The aim is to find the uniaxial strain along z that gives MgSe (rock salt) a pressure of −0.9 GPa, to within 0.1 GPa. We run calculations with r2SCAN in the unnamed plane-wave code to find it. The runs are limited to +0.5, +1, +1.5, +2, +2.5 and +3 %.

We start at +3 %. The result is −1.7 GPa. It is known that stretching a crystal lowers the pressure in it. The current value is too low, so the next setting was +2.5 %. This run gave −1.5 GPa. From the last two runs, a straight line puts the target near +1.00 %. We use +1 %, which is nearest. This gives −0.6 GPa. The last two runs give a linear estimate of about +1.50 %. The nearest available setting is +1.5 %. It gives −0.9 GPa. So the target of −0.9 GPa is met within the tolerance. It took four runs.

The table below lists all runs in the order they were made.

```
strain (%)  pressure (GPa)
3                     −1.7
2.5                   −1.5
1                     −0.6
1.5                   −0.9
```